You wanted to know what thickness of a hydrogen-capped film with (110) faces brings the electron affinity of SnC (zinc blende) to 2.688 eV, give or take 0.030 eV. I ran PBE+D3 calculations in GPAW 26.7.0 to find out. For the geometries, I used structures that had been relaxed with PBEsol beforehand. We can run at 3.6, 5.3, 7.1 and 8.9 Å, but not at anything in between or beyond those.

Starting at 3.6 Å, I obtained 2.030 eV. The first run used a setting at one end of the range, and its result was too low. That leaves only the settings on one side, so I tried 5.3 Å next, which gave 2.354 eV. That was the right direction but not far enough. Continuing to 8.9 Å gave 2.695 eV. That falls within the tolerance, so no further runs were needed.